# Search over pressure for a target lattice parameter b in HfTiMo2O8 (P2/m)

Goal: find the pressure at which the lattice parameter b of HfTiMo2O8 (P2/m) reaches 3.1316 Å, within 0.0010 Å. We run r2SCAN calculations in the unnamed code. We can run the calculations only at 0, 2.5, 5 and 7.5 GPa.

At 0 GPa the calculation returns 3.1446 Å.

The value so far is too high. Since pressure usually shortens the lattice parameters, the next run moves to 5 GPa, which gives 3.1315 Å. This meets the target of 3.1316 Å, so no further runs are needed.